### Searching among crystals that contain silicon for a target band gap

The task is to find which of 8 crystals that contain silicon has a band gap of 1.58 eV, within 0.08 eV. The band gap is calculated one candidate at a time with RPBE in GPAW. The structures were not relaxed with the same method. That step had been done with rev-vdW-DF2 beforehand.

For each candidate, the mean atomic mass is already known, as listed below.

```
candidate  structure  mean atomic mass (u)
SiAs2TeO8         Pm                    36
Si3GeSnC3       P3m1                    39
SiGeO4         P-4m2                    27
MoSiAs2O8         Pm                    33
WSi2GeO8       I-42m                    37
WSiO4          P-4m2                    46
Si2Ge2SnC       P3m1                    55
WSiAs2O8          Pm                    41
```

A helpful pattern from earlier work on crystals that contain silicon is that those with a higher mean atomic mass mostly have a smaller band gap. We can use that to decide which candidate to try.

The search begins with WSi2GeO8. Its band gap is 1.06 eV.

Too low, so the next choice is a crystal whose mean atomic mass is lower. That is MoSiAs2O8, at 33 u, and it comes out at 1.61 eV.

This crystal is the answer, since its result is within the tolerance of the target.